At which strain along [010] under uniaxial stress does the mean nearest-neighbour distance of AlCu2Ag (Pm) reach 2.576 Å, within 0.001 Å? Calculations with r2SCAN in VASP 6.6.1 answer this. Calculations can be run only at the settings -1.2, 0, +1.2 and +2.4 %, so the answer has to be taken from among these values.

The search starts at 0 %, with a result of 2.582 Å. The value is above the target, and a single run does not show which way to go. A second run at +2.4 % gives 2.570 Å.

The last two results, joined by a straight line, reach the target at about +1.2 %. A run at +1.2 %, the nearest setting, gives 2.576 Å. This is close enough to the target to fall within the tolerance, and the search finishes with three runs.